For Fe3Se4 (C2/m), a density of 7.619 g/cm³ is wanted, with a tolerance of 0.010 g/cm³. The strain along [100] under uniaxial stress is changed from run to run, and the density is calculated each time with PBEsol in VASP. Calculations can be run only at the following settings: -3, -2, -1 and 0 %.

A value of 7.527 g/cm³ is found in the first run, which is made at 0 %. The result obtained so far is too low. This can be corrected by using the fact that stretching a crystal usually lowers its density. On that basis -1 % is chosen, giving 7.581 g/cm³.

From the last two runs, a straight line gives about -1.7 % for the target. The closest available setting, -2 %, is chosen, and 7.640 g/cm³ is found. No available setting gives a result within the tolerance. The target, 7.619 g/cm³, falls between the results of -2 % and -1 %, which are adjacent settings. Of these, -2 % comes closest, with 7.640 g/cm³. If a straight line is drawn between the two results, it meets the target at roughly -1.6 %.